Among 11 films with (110) faces, we look for one whose electron affinity comes to 3.9 eV, allowing 0.1 eV either way. We calculate the electron affinity with PBEsol in Quantum ESPRESSO, one crystal at a time.

Earlier calculations give us the band gap of every candidate. These values are collected in the following table.

| candidate | crystal structure | film | band gap (eV) |
|---|---|---|---|
| ZnBe3O4(110) | Amm2 | 5.1 Å | 2.99 |
| Ga3AsP2(110) | Cmc2_1 | 7.6 Å | 1.60 |
| ZrGeTe4(110) | Cmc2_1 | 3.8 Å | 1.08 |
| Li4PC2N3(110) | Amm2 | 4.0 Å | 3.36 |
| Zn2SO(110) | P4/mmm | 7.1 Å | 0.45 |
| SnSiO4(110) | C222_1 | 10.2 Å | 2.51 |
| CdSe(110) | zinc blende | 17.2 Å | 0.95 |
| V2Zn2O7(110) | C2/m | 10.1 Å | 2.29 |
| Cs2SiF6(110) | Fm-3m | 6.3 Å | 6.52 |
| Ba2CaMoO6(110) | Fm-3m | 8.9 Å | 1.92 |
| NaPN2(110) | I-42d | 8.8 Å | 2.94 |

Earlier results for films with (110) faces show that those with a larger band gap mostly have a smaller electron affinity. We can use this to guide our choice among the candidates.

First we take Zn2SO(110), for which the electron affinity is 4.7 eV.

Since the value exceeds the target, the next candidate should have a larger band gap. The calculation for Ga3AsP2(110), whose band gap is 1.60 eV, gives 3.8 eV.

This lies close enough to 3.9 eV, so the search ends with this crystal after two runs.